The aim was to find the strain along [0001] under uniaxial stress at which the volume per atom of InB2N3 (P3m1) reached 8.66 Å³, within 0.01 Å³. Calculations with PET-MAD-S 1.6+D3(BJ) in UPET were used. Runs were possible only at -3.6, -2.4, -1.2 and 0 %.

At 0 %, the first run gave 8.71 Å³.
The last value came out too high. As stretching a crystal usually gives it more volume, the appropriate side was clear, and -1.2 % produced 8.67 Å³.
As this lay within the tolerance, the search stopped here, having used two runs.